This memo tracks a search: for TiAl3 (I4/mmm), what pressure brings the volume per atom to 14.5 Å³ within 0.1 Å³? Each run uses PBEsol in the unnamed plane-wave code. We can run the calculations at 0, 3, 6 and 9 GPa and at no other settings.

We start at 0 GPa and get 15.6 Å³.

So far the result is too high. We know that pressure lowers the volume per atom, so that points to 6 GPa as the next setting. It gives 14.8 Å³.

The straight line through the two most recent runs hits the target around 8.3 GPa. At 9 GPa, the nearest available setting, we get 14.5 Å³.

That result is within the tolerance, which wraps up the search after three runs.